Selection among crystals of space group R3m of a crystal with a prescribed volume per atom

The aim is to identify, among 11 crystals of space group R3m, one with a volume per atom of 11.5 Å³ within 0.8 Å³. The candidates are calculated one after the other with PBEsol in VASP.

Values of the mean atomic mass, known beforehand for every candidate, are collected in the following table.

```
candidate        mean atomic mass (u)
AgCSN                           41.49
Si3Ge5                          55.93
Cd4SnTeS4                       82.42
ZrHfSn2O6                       60.31
MnFeSO                          39.71
MgAlInO4                        32.87
K2WI3Br3                        98.05
Si8GeSn                         41.60
GeSnC2                          53.84
Ga3B2As5                        60.54
Cs3RbLi2In2Br12                 84.33
```

Earlier results for crystals of space group R3m show that those with a higher mean atomic mass mostly have a larger volume per atom. This is used to guide the choice of candidates.

The search begins with Si3Ge5, and its volume per atom is found to be 21.6 Å³.

A crystal with a lower mean atomic mass is needed because the last value is too high. The choice falls on MgAlInO4 (mean atomic mass 32.87 u), which gives 11.2 Å³.

This crystal is therefore the one that was sought, and the search ends.